The question was at which thickness of a film with (100) faces the electron affinity of SiO2 (rutile) reached 4.089 eV, within 0.010 eV. It was answered with PBE calculations in ABINIT. Runs were available for 4.2, 6.4, 8.5 and 10.6 Å, and only for these.

The first run, at 6.4 Å, gave 4.173 eV. The first value exceeded the target, and a second run at 10.6 Å was needed to find the direction. It gave 4.032 eV.

Since the results at 6.4 Å and 10.6 Å bracketed the target, the next run was at 8.5 Å, which lies between them. The result was 4.083 eV. This was within the tolerance, and the search ended after three runs.